Finding the strain along [1-100] under uniaxial stress that gives CaPbSb4O12 (P-31m) a chosen band gap

The aim here is to find the strain along [1-100] under uniaxial stress at which the band gap of CaPbSb4O12 (P-31m) comes to 2.48 eV, within 0.01 eV. Each step is a PBEsol calculation run in GPAW 26.7.0. Since calculations could be done at -2, -1, 0, +1 and +2 % only, the question must be answered among these values.

The search opens with a run at 0 %, which gives 2.43 eV. This is too low, and a single run does not tell us which way to move, so a second run is made at -2 %. It gives 2.52 eV. A straight line through the last two runs reaches the target at about -1.1 %. The nearest available setting is -1 %, which gives 2.48 eV. This is within the tolerance, so the search ends here.